For CuSn3O4 (P4mm), the biaxial strain in the (100) plane was sought at which the mean nearest-neighbour distance equals 2.128 Å, within 0.001 Å. The answer was obtained from rev-vdW-DF2 calculations in VASP. Runs can only be carried out at the following settings: 0, +1.5, +3 and +4.5 %.

The search was started at 0 %, where 2.136 Å was obtained. Since the first run already used an extreme setting and its value came out too high, the search could only continue in one direction. The next run was made at +3 %, which gave 2.129 Å. The target of 2.128 Å is met within the tolerance, so no further runs were needed.